## Finding the biaxial strain in the (001) plane at which FeCoNi4Pt2 (Pmmm) has the required strain normal to the plane

LDA calculations in VASP are used to find at which biaxial strain in the (001) plane the strain normal to the plane of FeCoNi4Pt2 (Pmmm) equals 0.9 %, within 0.2 %. Calculations can be carried out only at the following settings: -1.6, -0.8, +0.8 and +1.6 %.

Starting at +1.6 %, the result is -1.9 %. So far the result is too low, and a crystal that is stretched in a plane usually gets thinner across it. This points to +0.8 % as the next setting, which yields -0.9 %. From a linear estimate through the last two runs, the target lies near -0.64 %. The run at -0.8 %, the closest available, gives 1.0 %. This is within the tolerance of the target, and the search ends.

For reference, the complete set of runs is collected here in the order they were made.

| strain (%) | normal strain (%) |
|---|---|
| 1.6 | -1.9 |
| 0.8 | -0.9 |
| -0.8 | 1.0 |